# Finding the strain along [100] under uniaxial stress that gives AlGa2N3 (Immm) the band gap we want

Our goal here is a band gap of 2.520 eV for AlGa2N3 (Immm), within 0.007 eV. We vary the strain along [100] under uniaxial stress and calculate each setting with TASK in GPAW. The structures we start from come out of an earlier relaxation with PBEsol, not with the method used here. We can only run calculations at -3, -2, -1 and 0 %, so those are the settings we have to work with.

Running first at 0 %, we get 2.652 eV.
Starting at an end of the range, we get a value that is too high. That leaves one direction to search in. -2 % comes next and gives 2.567 eV.
If we draw a straight line through the last two points, it reaches the target near -3.1 %. We run the closest available setting, -3 %, and get 2.519 eV.
That falls inside the tolerance around the target, and we are done after three runs.